**Searching point defects in crystals that contain phosphorus for a target substitution energy**

Out of 8 point defects in crystals that contain phosphorus, we look for one with a substitution energy of 0.995 eV, within 0.050 eV, and compute the substitution energy one candidate at a time with PBEsol in the unnamed plane-wave code.

We know the change in volume per atom of every candidate from earlier calculations. The table shows them.

```
candidate,crystal structure,defect,change in volume (%)
KInP2S7,C2,"Si-doped, cell of 33 atoms",0.3
ZnSiP2,I-42d,"Ge-doped, cell of 32 atoms",0.6
Ga6Sb3As2P,Cm,"Si-doped, cell of 24 atoms",-2.8
MoP,WC type,"Ta-doped, cell of 36 atoms",0.5
ZnSnP2,I-42d,"Be-doped, cell of 32 atoms",-3.5
HfCu2P2,P-3m1,"Ta-doped, cell of 30 atoms",-0.9
GaIn2AsP2,Cm,"Cd-doped, cell of 36 atoms",-0.3
InP,rock salt,"Te-doped, cell of 54 atoms",1.4
```

If we look at earlier results for point defects in crystals that contain phosphorus, a larger change in volume per atom mostly comes with a lower substitution energy. We choose the next candidate with that in mind. We start with Si-doped Ga6Sb3As2P, and its substitution energy comes out at 0.446 eV. Since we're below the target, we try Be-doped ZnSnP2, with its smaller change in volume per atom of -3.5 %. It gives 0.976 eV. That matches what we want, so this crystal is our answer.